Finding the pressure at which ZnSnO2 (P2_1/m) reaches a target mean nearest-neighbour distance

I search for the pressure that brings the mean nearest-neighbour distance of ZnSnO2 (P2_1/m) to 2.0508 Å ± 0.0020 Å, calculating with MACE-MPA-0+D3(BJ) in MACE. Runs are available at 0, 5, 10 and 15 GPa and at no other settings.

My first run is at 10 GPa. It gives 2.0704 Å. The value so far is too high. Since pressure usually brings the atoms closer together, I moved to 15 GPa, which gives 2.0514 Å. The value is close enough to 2.0508 Å, so I end the search after two runs.